The question is simple: for which biaxial strain in the (010) plane does the in-plane stress of TiAl2NiCu4 (Pmmm) come to 2.26 GPa, within a margin of 0.40 GPa? Calculations with HSE06 in the unnamed plane-wave code supply the answer. Only certain settings are open to the calculations here, namely -2, -1, +1 and +2 %.

We begin at -2 %, which yields -4.15 GPa. So far the value is too low. Since more stretching needs more tensile stress, the next setting to try is -1 %, which gives -2.05 GPa. On a straight line through the last two points, the target falls at about +1.1 %. The closest setting we can use is +1 %, and it yields 2.04 GPa. Close enough to the target of 2.26 GPa, that result ends the search.